Among 11 films with (010) faces that contain oxygen, the aim is to find a crystal with an electron affinity of 6.28 eV, within 0.10 eV. The calculations use HSE06 in VASP 6.6.1 and treat one candidate at a time. All structures used here had first been relaxed with r2SCAN. The following table lists the band gap of each candidate, taken from earlier calculations.

| candidate | crystal structure | film | band gap (eV) |
|---|---|---|---|
| PbO2(010) | Pbcn | 5.9 Å | 1.525 |
| Na3In2CoO6(010) | C2/m | 9.4 Å | 2.811 |
| TiO2(010) | Pbcn | 11.2 Å | 4.137 |
| V2CdO6(010) | C2/m | 5.4 Å | 4.160 |
| HfGeN2O(010) | Cc | 12.3 Å | 2.982 |
| NbAlO4(010) | Pbcn | 16.9 Å | 4.168 |
| ScOF(010) | P2_1/c | 7.7 Å | 3.543 |
| TiGeO4(010) | Cmmm | 9.6 Å | 2.309 |
| ThTi2O6(010) | C2/m | 7.6 Å | 4.754 |
| Ag2PdO2(010) | Immm | 4.5 Å | 0.434 |
| V2O5(010) | Pmmn | 5.8 Å | 2.842 |

Since earlier results for films with (010) faces that contain oxygen show that those with a larger band gap mostly have a smaller electron affinity, the band gap of each candidate offered a guide to where its electron affinity would lie.

The first candidate is PbO2(010), and its electron affinity comes out as 6.98 eV. With the value too high, a candidate with a larger band gap follows. Na3In2CoO6(010), whose band gap is 2.811 eV, gives 2.79 eV. This is too low, so a crystal with a smaller band gap is next: TiGeO4(010), whose band gap is 2.309 eV. It gives 6.22 eV. This is the crystal sought, since its result meets the target of 6.28 eV.